Searching among crystals that contain selenium for a set value of mean nearest-neighbour distance

The goal is to find, among 11 crystals that contain selenium, a crystal with a mean nearest-neighbour distance of 2.8030 Å. A deviation of 0.0200 Å is accepted. The mean nearest-neighbour distance of each candidate is computed separately with PBE+D3(BJ) in GPAW 26.7.0.

Below, the candidates are listed with their known mean atomic mass.

\begin{tabular}{lrr}
\hline
candidate & structure & mean atomic mass (u) \\
\hline
GaAuSeS & P-6m2 & 94.4 \\
ReMo2SeS5 & Cm & 68.6 \\
ZrHf4TeSe9 & P3m1 & 109.6 \\
SnSe2 & P6\_3/mmc & 92.2 \\
GaIn3Se4 & P1 & 91.3 \\
Ga4In4Se7S & P3m1 & 82.7 \\
Hf2TaSe3S3 & P3m1 & 96.8 \\
Ga4TeSe3 & Cm & 80.4 \\
Te5Se & C2 & 119.5 \\
Nb2Mo2Se5S3 & P3m1 & 72.4 \\
W2SeS3 & Pm & 90.5 \\
\hline
\end{tabular}

Earlier results indicate a rule for crystals that contain selenium. Those with a higher mean atomic mass mostly show a larger mean nearest-neighbour distance. The search relies on this rule.

The search begins with GaAuSeS, which gives a mean nearest-neighbour distance of 2.4425 Å. The value is below the target. The next candidate needs a higher mean atomic mass. Te5Se has 119.5 u and gives 2.8023 Å. This matches the target of 2.8030 Å within the tolerance. It is the crystal that was sought.